Which of 11 crystals of space group I-4m2 has a maximum zone-centre phonon frequency without LO shift of 904.86 cm⁻¹, within 30.00 cm⁻¹? To find out, I calculated the maximum zone-centre phonon frequency without LO shift of the candidates one at a time with SevenNet-0 in SevenNet. For each candidate, the bulk modulus has been calculated previously and is given in the following table.

```
candidate  bulk modulus (GPa)
ZrVRuSi2                179.6
Mg2Cu3O5                105.2
BaNbMnP2                 68.1
LaTaSi2O8               182.2
ZrHfC2O8                189.1
ScAl2N3                 185.7
SiGeSn2O8               183.7
LaGdAs2O8               111.8
Mg3Te2Se                 38.4
YTaSi2O8                198.2
Ga5SbP4                  65.5
```

Earlier results for crystals of space group I-4m2 show that those with a higher bulk modulus mostly have a higher maximum zone-centre phonon frequency without LO shift. I used this to guide the choice of candidates. For ZrVRuSi2, the first candidate, the result was 522.52 cm⁻¹. This value is too low. A higher bulk modulus was called for, so I chose YTaSi2O8, at 198.2 GPa, which gave 1017.23 cm⁻¹. Joining the last two results by a straight line suggests a bulk modulus of about 194.0 GPa. I took ZrHfC2O8 (189.1 GPa), the nearest of those left, and obtained 912.27 cm⁻¹. The search can stop here, as this crystal matches the target value, 904.86 cm⁻¹.